The target is a density of 4.830 g/cm³ for Cs2Au2I3Cl3 (Fmm2), within 0.005 g/cm³, and the setting to find is the strain along [001] under uniaxial stress. The runs used PBE in VASP. Settings other than -3.6, -2.4, -1.2 and 0 % cannot be run.

The first run, at -1.2 %, gives 4.798 g/cm³. The value so far is too low. Since stretching a crystal usually lowers its density, the next run was -2.4 %, which gave 4.833 g/cm³. That is close enough to 4.830 g/cm³, so no further runs are needed.